Search among point defects in crystals that contain chlorine for a target maximum gap near the Fermi level

Which of 8 point defects in crystals that contain chlorine has a maximum gap near the Fermi level of 0.728 eV, within 0.100 eV? The maximum gap near the Fermi level is calculated with PBEsol in SIESTA, one candidate at a time.

Earlier calculations give the distance to the site's neighbours of each candidate:

| candidate | crystal structure | defect | mean distance to neighbours (Å) |
|---|---|---|---|
| Na4BrCl3 | Pm-3m | Te-doped, cell of 32 atoms | 3.062 |
| SrCl2 | fluorite | Na-doped, cell of 48 atoms | 2.975 |
| Li5NCl2 | R-3m | O-doped, cell of 32 atoms | 2.113 |
| Rb2MnCl6 | Fm-3m | O-doped, cell of 36 atoms | 1.617 |
| Mg2AsCl | P3m1 | 25% Se, −1.2% biaxial strain in the (0001) plane | 2.524 |
| Cs2YAgCl6 | Fm-3m | Cu-doped, cell of 40 atoms | 2.872 |
| YBi2ClO4 | P4/mmm | 12.5% Cd | 2.238 |
| AgCl | R-3m | Cd-doped, −3% biaxial strain in the (111) plane, cell of 32 atoms | 2.703 |

Previous results on point defects in crystals that contain chlorine indicate that the maximum gap near the Fermi level is mostly larger when the distance to the site's neighbours is larger. This trend directs the search.

Run 1: Na-doped SrCl2, with a maximum gap near the Fermi level of 5.447 eV. This is too high, so the next candidate has a smaller distance to the site's neighbours: O-doped Rb2MnCl6, with 1.617 Å. It gives 0.651 eV. With this result inside the tolerance, the crystal is identified and the search is complete after two runs.